For Si3N4 (I-43d), the minimum direct gap is to reach 4.24 eV, within 0.01 eV. The pressure needed for this is found with PBEsol calculations in Quantum ESPRESSO. Runs are available only at 0, 3, 6 and 12 GPa.

The search starts at 0 GPa. This gives 4.13 eV. Too low a result at the end of the range leaves only one direction open. The first run gave such a result. The next run therefore uses 6 GPa. It yields 4.20 eV. By a linear estimate from the last two runs, the target lies at about 9.4 GPa. The next run is at 12 GPa, the closest setting. It gives 4.24 eV. This lies close enough to the target of 4.24 eV. The search stops after three runs.